### Search for the biaxial strain in the (001) plane that sets the effective hole mass of TiO2 (rutile)

This section searches for the biaxial strain in the (001) plane that gives TiO2 (rutile) an effective hole mass of 2.310 mₑ, with a tolerance of 0.100 mₑ. All runs use PBE, as implemented in FLEUR MaX-R8.1. All calculations start from structures relaxed with PBEsol. The available settings are limited to -1.5, -0.75, 0, +0.75 and +1.5 %.

At +0.75 %, the first run yields 3.940 mₑ. Being above the target, this result alone does not show which way to move. A run at 0 % gives 3.005 mₑ. The last two runs, joined by a straight line, point to about -0.56 %. At -0.75 %, the nearest available setting, the result is 2.319 mₑ. The result lies within the tolerance, so the search stops here.